The question was at which strain along the line at right angles to a shortest lattice vector under uniaxial stress the electron affinity of SnO2 (single layer) reached 5.809 eV, within 0.004 eV. I answered it with calculations using PBE in VASP 6.6.1. Only the settings -1, 0, +1 and +2 % were available for runs, so I could not check anything in between.

I started at 0 %, which gave 5.752 eV. This was too low. With only one result I could not tell which way to move, so the second run was at −1 %, giving 5.725 eV.

A linear estimate from the previous two points gave about +2.1 %. I ran the nearest available setting, +2 %, which gave 5.809 eV. With 5.809 eV at +2 %, the target of 5.809 eV was met, after three runs.